The task in this entry is to find the biaxial strain in the (11-20) plane at which the strain normal to the plane of MgGaAu (P-62m) comes to -1.28 %, with a tolerance of 0.10 %. I use PBEsol in VASP. Only the settings -2, -1, +1 and +2 % are open to calculation.

At +1 % the result is -0.82 %.

Because a crystal that is stretched in a plane usually gets thinner across it, a value that is too high tells me which side to search. I choose +2 % and obtain -1.53 %. No available setting meets the target. The neighbouring settings +1 % and +2 % give results on either side of -1.28 %, and neither is close enough. I report +2 % as the closest, with -1.53 %, and estimate by linear interpolation that the target would be reached at about +1.6 %.